The aim is to find the pressure at which Zr2HfSnS8 (I-4) has a mean nearest-neighbour distance of 2.4795 Å, to within 0.0010 Å. Calculations use PBEsol in VASP. The available runs cover 0, 1, 2 and 4 GPa and no other settings.

The search begins at 1 GPa, which gives 2.4745 Å.

Setting 0 GPa is tried next and gives 2.4802 Å. The choice follows from the last result being too low, since pressure usually brings the atoms closer together.

With this, the target is met and the search is complete.